Among 8 crystals that contain gallium, the search looks for a maximum zone-centre phonon frequency without LO shift of 304.69 cm⁻¹, allowing 8.00 cm⁻¹. Each candidate is calculated separately with RPBE in GPAW.

The following table gives the mean atomic mass of each candidate, known before the search.

| candidate | mean atomic mass (u) |
|---|---|
| GaAlP2 (P3m1) | 39.66 |
| AlGaBi2 (P-4m2) | 128.67 |
| GaNi (CsCl type) | 64.21 |
| GaN (wurtzite) | 41.87 |
| GaCo (CsCl type) | 64.33 |
| GaAlSb2 (P-4m2) | 85.06 |
| Ga2AsP (R3m) | 61.34 |
| GaSb (zinc blende) | 95.74 |

Previous results on crystals that contain gallium indicate that the maximum zone-centre phonon frequency without LO shift is mostly lower when the mean atomic mass is higher. This trend directs the search. Run 1: GaSb, with a maximum zone-centre phonon frequency without LO shift of 205.78 cm⁻¹. The result falls short of the target. Next comes GaAlSb2, whose mean atomic mass is lower at 85.06 u. Result: 310.04 cm⁻¹. This matches 304.69 cm⁻¹ within the tolerance. The search ends here.